At what pressure does the lattice parameter c of Hf2Ti2VN5 (I4/mmm) reach 21.3722 Å, within 0.0200 Å? We answer this with PET-OMat-S calculations in UPET. Runs are limited to 0, 4, 8 and 16 GPa, and no intermediate settings are available.

The first run, at 0 GPa, gives 21.7918 Å.

So far the value is too high. It is known that pressure usually shortens the lattice parameters. The search therefore moves to 8 GPa, which gives 21.5586 Å.

A linear estimate from the last two results places the target near 14.4 GPa. We therefore run at 16 GPa, the closest available setting, and obtain 21.3624 Å.

The result is within the tolerance of the target value, so no further runs are needed.